This memo sets out a search for the share of O replaced by N giving KLaTi2O6 (P4/mmm) a maximum gap near the Fermi level of 1.426 eV within 0.040 eV, using LDA calculations in VASP 6.6.1. Only the settings 0, 4.17, 8.33 and 16.67 % are available for calculation.

A first calculation at 16.67 % yields 1.111 eV.

The first result, taken at the end of the range, falls short of the target. That leaves settings on one side only, and 8.33 % is tried next, giving 1.227 eV.

The change was in the right direction but insufficient, so we went on to 0 %, which gives 1.821 eV.

A straight line through the last two runs reaches the target at about 5.5 %. The nearest available setting is 4.17 %, which gives 1.442 eV.

The value falls within tolerance, which concludes the search after four runs.